**Finding the biaxial strain in the (001) plane that gives Al2Se2BrCl (Pmm2) a set minimum direct gap**

We sought the biaxial strain in the (001) plane at which the minimum direct gap of Al2Se2BrCl (Pmm2) reached 1.945 eV to within 0.009 eV, using r2SCAN calculations in GPAW 26.7.0. The geometries used here came from an earlier relaxation with PBE+D3(BJ). The search was limited to the settings for which runs were possible, namely -2.4, -1.2, 0, +1.2 and +2.4 %.

At 0 %, the first result was 1.872 eV. The value was below the target, and the direction was not yet known, so we tried +1.2 % next. This gave 1.913 eV. A straight line through the last two runs reached the target at about +2.1 %. The nearest available setting was +2.4 %, which gave 1.946 eV. That result lay close enough to the target of 1.945 eV, so no further runs were made.